### Search among crystals of space group P-43m for a set minimum optical phonon frequency

This memo tracks a search over 10 crystals of space group P-43m. Target minimum optical phonon frequency: 83.01 cm⁻¹, within 4.00 cm⁻¹. Runs use PBEsol in VASP 6.6.1, one crystal at a time.

The table lists the mean nearest-neighbour distance for each candidate, from earlier calculations.

```
candidate   mean nearest-neighbour distance (Å)
Hf3GeO8                                    1.95
AlB3As4                                    2.16
Be4Te3O                                    2.03
Al3GaSb4                                   2.66
Li4BrN                                     1.92
Na3CaLuSe4                                 2.76
Mg3ZnO4                                    1.97
NbAu3Se4                                   2.53
Zn4SeS3                                    2.34
Be4Se3O                                    1.93
```

Earlier results for crystals of space group P-43m show that a larger mean nearest-neighbour distance mostly goes with a lower minimum optical phonon frequency. This guides the choice.

1. Start: Mg3ZnO4, with a minimum optical phonon frequency of 178.65 cm⁻¹.
2. Above target. Next candidate: Al3GaSb4, whose mean nearest-neighbour distance is larger at 2.66 Å. Result: 54.92 cm⁻¹.
3. A straight line through the last two results puts the target at a mean nearest-neighbour distance of about 2.50 Å. Of those left, NbAu3Se4 comes nearest (2.53 Å). It gives 34.55 cm⁻¹.
4. NbAu3Se4 went the wrong way. So the mean nearest-neighbour distance is not all that counts. We go on. To raise the result, AlB3As4, with a smaller mean nearest-neighbour distance of 2.16 Å, is calculated next: 139.07 cm⁻¹.
5. A linear estimate puts the target at about 2.36 Å in mean nearest-neighbour distance. The nearest candidate left is Zn4SeS3, with 2.34 Å. Result: 83.52 cm⁻¹.

This crystal fits the target 83.01 cm⁻¹. The search ends here, after five runs.